For Li2NbBiO6 (R3), the biaxial strain in the (0001) plane is sought at which the mean nearest-neighbour distance equals 1.9807 Å within 0.0020 Å. All runs use PBEsol in VASP 6.6.1. Runs exist for 0, +1.2, +2.4 and +3.6 % only.

Starting at 0 % yields 1.9589 Å. Given that stretching a crystal usually moves its atoms apart, and that the present result is too low, the search continues with +2.4 %. The value there is 1.9805 Å. That result meets the target of 1.9807 Å within the tolerance, so no further runs are needed.